At what pressure does the lattice parameter c of ZrSnPb2O6 (P4/mmm) come to 7.95 Å, within 0.01 Å? To answer this, we carried out PET-OMAD-S calculations with UPET 0.3.1. The setting can take only the values 0, 4, 8 and 16 GPa, and no other values were available for the calculations.

At 0 GPa, the first calculation yields 8.16 Å. At this point the value is too high. It is known that pressure usually shortens the lattice parameters. Following this, we chose 8 GPa, which gives 8.04 Å.

A straight line through the last two runs reaches the target at about 14.0 GPa. The nearest available setting is 16 GPa, which gives 7.95 Å. With this, the target of 7.95 Å is met within the tolerance, and the search is finished after three runs.